# Finding the biaxial strain in the (001) plane at which FeNi6Pt (Fm-3m) reaches a target strain normal to the plane

I looked for the biaxial strain in the (001) plane that brings the strain normal to the plane of FeNi6Pt (Fm-3m) to 2.158 %, within 0.200 %, using EAM in LAMMPS and trying one setting after another. Runs are possible only at -1.5, -0.75, +0.75 and +1.5 %, so that is the set of settings to choose from.

To begin with I tried +1.5 %, which gave -2.184 %. The value so far was too low, and since a crystal that is stretched in a plane usually gets thinner across it, the next setting had to lie on the side that corrects this. I chose +0.75 %, which gave -1.071 %.

From a linear estimate based on the last two runs, the target should lie near -1.43 %, so I went to the nearest available setting, -1.5 %, and got 2.046 %. Since this lies within the tolerance, the search was complete after three runs.